The volume per atom of Al3GaP4 (Cm) depends on the strain along [010] under uniaxial stress, and PET-MAD-S 1.6 runs in UPET are used to find where it reaches 20.77 Å³, within 0.02 Å³. The set of permitted settings is limited to 0, +1.2, +2.4 and +3.6 %.

Starting at 0 %, the run returns 20.52 Å³.

The result is too low, and because stretching a crystal usually gives it more volume, the search moves to +2.4 %. This run gives 20.78 Å³.

The run at +2.4 %, with 20.78 Å³, meets the target of 20.77 Å³. In total the search needed two runs.